The aim is to find, among 10 sheets that contain sulfur, a crystal whose minimum direct gap is 1.8 eV within 0.1 eV. Each candidate is calculated in turn with LDA in CP2K. Previous calculations give the mean nearest-neighbour distance of all candidates. They are shown in the following table.

| candidate | form | mean nearest-neighbour distance (Å) |
|---|---|---|
| Sc2Sb2Te2SeS3 | single layer | 2.65 |
| ZrS2 | parallel, S over a deeper S | 2.53 |
| Ge4SeS3 | single layer | 2.41 |
| GeSb2Te3S | 2 layers | 2.86 |
| Sn3Se4S2 | single layer | 2.62 |
| MoS2 | parallel, S over a hollow | 2.39 |
| AlBiS3 | single layer | 2.40 |
| GeBiSbS4 | single layer | 2.67 |
| Sb4Se3S3 | 2 layers | 2.58 |
| In2SeS | parallel, S over In | 2.56 |

For sheets that contain sulfur, earlier results link the mean nearest-neighbour distance to the minimum direct gap. Those with a larger mean nearest-neighbour distance mostly have a smaller minimum direct gap. The search makes use of this trend. Starting with Sc2Sb2Te2SeS3, the result is 1.4 eV. The value lies below the target. The next choice is In2SeS, with a smaller mean nearest-neighbour distance of 2.56 Å. It gives 1.2 eV. The value for In2SeS went the wrong way. This shows that the mean nearest-neighbour distance is not the only factor. Since the value is too low, MoS2 is taken next for its smaller mean nearest-neighbour distance of 2.39 Å. The result is 1.8 eV. The result agrees with the target of 1.8 eV within the tolerance. This crystal is the one looked for.